For Zn6Cd2SeS7 (P3m1), the biaxial strain in the (0001) plane is varied until the band gap reaches 1.470 eV within 0.008 eV. Each run is a PBEsol+D3 calculation in SIESTA. Before these calculations, the crystal structures had been relaxed with PBEsol. At present, the runs are limited to -1.6, -0.8, 0, +0.8 and +1.6 %.

At +1.6 %, the starting run gives 1.491 eV. Starting from an end of the range produced a value that was too high, so all remaining candidates lie on one side. Next in line is 0 %, with a result of 1.423 eV. Drawing a straight line through the last two results puts the target near +1.11 %. The closest setting on offer, +0.8 %, gives 1.469 eV. Since this lies within the tolerance of the target, no further runs are needed.